This search determines the shear strain between [001] and [010] that brings the mean nearest-neighbour distance of HfTa2Mo3C6 (Pm) to 2.1570 Å, within 0.0020 Å. Calculations use PBEsol and are performed in VASP 6.6.1. Runs are available only at the following settings: 0, +1.8, +3.6 and +5.4 %.

Run 1, at 0 %: 2.1677 Å. The first run used a setting at one end of the available range and gave a value above the target. Only settings on one side remain. The next run uses +3.6 % and gives 2.1455 Å.

A straight line through the last two runs reaches the target at about +1.7 %. The nearest available setting is +1.8 %, which gives 2.1584 Å. This is within the tolerance, and the search ends.